## Solution sheet: band gap of crystals of three elements

We look for a crystal with a band gap of 3.06 eV, allowing 0.10 eV. There are 12 candidates, all crystals of three elements. The calculations use PW91 in GPAW, one candidate at a time. The structures come from an earlier relaxation with PBEsol. The mean atomic mass of each candidate is already known:

```
candidate	structure	mean atomic mass (u)
Al2GaAs3	P3m1	58.1
Ta3CuO8	Pmmn	61.2
TiSi3O8	C222	21.7
Zn3SbP	Pmm2	69.8
WMoC2	Pmm2	76.0
NbSiC2	R3m	36.3
GaB3P4	P-43m	28.3
Ga2CdS4	I-4	54.3
AlB5N6	R3	13.8
InCuAg2	P3m1	98.5
HfMoN2	P-6m2	75.6
CuTe2I	P2_1/c	111.4
```

The rule for crystals of three elements is simple. A higher mean atomic mass mostly comes with a smaller band gap. So mean atomic mass guides the search.

Start with CuTe2I. The result is 0.72 eV.

Too low. Next is Zn3SbP, whose mean atomic mass is lower (69.8 u). The result is 0.00 eV.

The rule of thumb did not hold for Zn3SbP. Its result moved away from the target. The mean atomic mass is not all that counts. The search goes on. Since the value was below the target, AlB5N6 was tried next, with a lower mean atomic mass of 13.8 u. The result was 5.25 eV.

The last two results give a straight line. The target lies at a mean atomic mass of about 37.2 u. Of the candidates left, NbSiC2 is closest (36.3 u). It gives 0.00 eV.

From the last two results, a straight line points to a mean atomic mass near 23.2 u. TiSi3O8 is nearest among the rest, at 21.7 u. It gives 3.09 eV.

This crystal matches the target. The search ends.